This search uses MACE-MPA-0 in MACE to find out at which biaxial strain in the (001) plane the mean nearest-neighbour distance of YIr2 (cubic Laves) comes to 2.8087 Å, within 0.0020 Å. For this, the options are -1.5, -1, -0.5 and 0 %, with nothing outside that list.

The first run, at 0 %, gives 2.8358 Å.

So far the result is too high, and stretching a crystal usually moves its atoms apart. That points to -1 %, and the run there gives 2.8095 Å. Close enough to 2.8087 Å, so no further runs are needed.